## Searching crystals that contain scandium for a target effective electron mass

Using PBEsol in the unnamed plane-wave code, we calculate the effective electron mass of candidates from a set of 13 crystals that contain scandium, one at a time, until one lies within 0.030 mₑ of 0.308 mₑ. Earlier calculations give the minimum direct gap for each of the candidates, as listed below.

| candidate | structure | minimum direct gap (eV) |
|---|---|---|
| CaSc2ZrO6 | P4/mmm | 1.426 |
| BaSc2HfO6 | P4/mmm | 1.617 |
| Sc3Al2InN6 | Cm | 1.182 |
| Y2Sc2InN5 | C2/m | 1.220 |
| YSc2In2N5 | R3m | 1.666 |
| Sc4InN5 | Immm | 0.735 |
| LaLuSc2O6 | R32 | 3.758 |
| YSc2AlN4 | Cm | 1.247 |
| BaScIO2 | Cmcm | 2.951 |
| ScInC3N6 | R3c | 2.699 |
| ScAl2InN4 | I-4 | 2.780 |
| LaScAl2O6 | I-42m | 3.098 |
| ScPb2SbO6 | Amm2 | 1.137 |

Within crystals that contain scandium, earlier results link the two properties. Crystals with a larger minimum direct gap mostly have a larger effective electron mass, and we pick the next candidate with this in mind. The search begins with ScPb2SbO6. Its effective electron mass is 0.516 mₑ. We are above the target. The next crystal, Sc4InN5, has a smaller minimum direct gap (0.735 eV) and gives 0.291 mₑ. Its value is close enough to 0.308 mₑ, which makes it the crystal we wanted. The search took two runs.